For ZnSiN2 (P3m1), the biaxial strain in the (0001) plane is to be found at which the minimum direct gap comes to 0.84 eV ± 0.01 eV. Each setting is calculated with PBE in FLEUR. All calculations start from structures that were relaxed earlier with PBEsol. We can perform runs at -0.75, 0, +0.75 and +1.5 %, but at no other settings.

We begin at 0 %, which yields 0.78 eV. A second run at +1.5 % is needed, as the value is too low and one point alone cannot show which way to go. It yields 0.65 eV.

From the last two results a linear estimate of -0.69 % follows. The nearest available setting to this is -0.75 %, which gives 0.84 eV. This is within tolerance: -0.75 % gives 0.84 eV, close enough to 0.84 eV. That concludes the search after three runs.